# Finding the strain along [1-100] under uniaxial stress at which AlIn2As3 (P3m1) reaches a target minimum direct gap

Using VASP with r2SCAN+rVV10, we search for the strain along [1-100] under uniaxial stress that gives AlIn2As3 (P3m1) a minimum direct gap of 0.689 eV, accepting any result within 0.006 eV of this value. The structures used here were not relaxed in the present calculations but had previously been relaxed with PBEsol. Within the present set of calculations, the setting can take only the values -3, -2, -1 and 0 %, and values in between are not accessible.

A first calculation at 0 % gives a value of 0.728 eV. With the first run placed at the outermost setting and its result above the target, every remaining candidate lies on one side. The next step is -2 %, and it gives 0.650 eV.

Fitting a straight line to the last two results suggests a setting of about -1.0 %. The run at -1 %, which is closest to this estimate, gives 0.691 eV. That is close enough to the target, so the search stops at this point, having taken three runs.